# The strain along [0001] under uniaxial stress at which NaSbTe2 (R-3m) reaches a chosen minimum direct gap

The minimum direct gap of NaSbTe2 (R-3m) depends on the strain along [0001] under uniaxial stress, and the task is to find the setting at which it equals 1.025 eV within 0.005 eV. All calculations use LDA in Quantum ESPRESSO 7.5. The calculations are possible at the settings 0, +1.2, +2.4 and +3.6 % and at no others.

The initial run is made at 0 % and gives 0.976 eV. With the first run at an extreme setting and its value too low, all remaining choices lay on one side. Of these, +2.4 % was taken next. Its result was 1.068 eV. Drawing a straight line through the last two runs places the target near +1.3 %. The closest setting that can be used is +1.2 %, and there the result is 1.023 eV. This is within the tolerance, and the search ends here after three runs.